The question here is the strain along [11-20] under uniaxial stress at which TaSi3C4 (P3m1) attains a mean nearest-neighbour distance of 1.9278 Å, within 0.0003 Å, and it is answered by calculations with r2SCAN in VASP. Runs could be performed at -3, -1.5, 0, +1.5 and +3 % and at no other settings.

The search begins at 0 %, which gives 1.9264 Å. Here the value was too low, and stretching a crystal usually moves its atoms apart. The next setting chosen on that basis was +1.5 %, giving 1.9271 Å. On a straight line through the two latest results, the target falls at about +3.0 %, and the run at +3 %, the nearest available setting, gives 1.9278 Å. That result is within the tolerance, and no further runs were needed.

The runs described above are collected in the table below, in the order in which they were carried out.

\begin{tabular}{lr}
\hline
strain (\%) & mean nearest-neighbour distance (Å) \\
\hline
0 & 1.9264 \\
1.5 & 1.9271 \\
3 & 1.9278 \\
\hline
\end{tabular}